This section determines the pressure required for Ge (diamond) to reach a shortest interatomic distance of 2.35 Å within 0.01 Å. All runs were performed in the unnamed code at the LDA level. Calculations are available only at -2, -1, 0, 9, 15, 22.5 and 30 GPa.

The first run, at 0 GPa, gave 2.43 Å. As the result is too high and pressure usually brings the atoms closer together, the search was moved accordingly. With 15 GPa, 2.32 Å was obtained.

From a straight line through the last two points, the target is expected at approximately 10.9 GPa, so the nearest available setting, 9 GPa, was used next, giving 2.35 Å. The required value of 2.35 Å is reproduced within the tolerance. No further settings were tried.